Which of these 8 crystals that contain chlorine has a density of 2.485 g/cm³, within 0.040 g/cm³? The density is calculated with revPBE+D3(BJ) in Quantum ESPRESSO, one candidate at a time. The table below gives the known mean atomic mass of each candidate.

```
candidate           mean atomic mass (u)
CdCl2 (P4_2/nmc)                   61.10
K3Ca2Cl7 (I4/mmm)                  37.13
Rb3Ca2Cl7 (I4/mmm)                 48.73
LiAlCl4 (P-4m2)                    29.29
NaLiCl2 (P4/mmm)                   25.21
NaCl (rock salt)                   29.22
ZnCl2 (P4_2/nmc)                   45.43
LiCl (rock salt)                   21.20
```

Since earlier results for crystals that contain chlorine show a higher mean atomic mass mostly going with a higher density, the search follows that pattern when choosing candidates.

The search begins with LiCl, at 2.248 g/cm³. That is too low, so next comes a crystal with a higher mean atomic mass: NaLiCl2, at 25.21 u. It gives 2.204 g/cm³. The rule of thumb fails for NaLiCl2, whose result is further from the target. So the mean atomic mass alone isn't enough, and the search continues. Since that is too low, we pick LiAlCl4, whose mean atomic mass is higher at 29.29 u. Its result is 2.501 g/cm³. That matches the target of 2.485 g/cm³, so the search ends here.